This search looked for a crystal among 8 crystals that contain zirconium whose density of states at the Fermi level was 0.41 states/eV per atom to within 0.03 states/eV per atom. Each candidate was calculated separately with LDA in GPAW 26.7.0. Values of mean atomic mass, available in advance for all candidates, are listed here.

| candidate | structure | mean atomic mass (u) |
|---|---|---|
| ZrCl | zinc blende | 63 |
| ZrCl | R-3m | 63 |
| ZrNbN2 | P4/mmm | 53 |
| ZrCl | wurtzite | 63 |
| ZrN | rock salt | 53 |
| Sr2ZrNbS2O4 | I4/m | 49 |
| ZrN | zinc blende | 53 |
| ZrN | NiAs type | 53 |

For crystals that contain zirconium, earlier results indicated that density of states at the Fermi level mostly rose with mean atomic mass, with a higher mean atomic mass giving a higher density of states at the Fermi level. Candidates were chosen accordingly.

Starting with ZrCl (zinc blende), the result was 1.41 states/eV per atom.

Being too high, the value called for a crystal with a lower mean atomic mass. Sr2ZrNbS2O4, at 49 u, was chosen and gave 0.20 states/eV per atom.

The value was too low. The search moved to a higher mean atomic mass with ZrNbN2 (53 u), which gave 0.41 states/eV per atom.

This crystal met the tolerance, and the search ended with it. In total, three runs were made.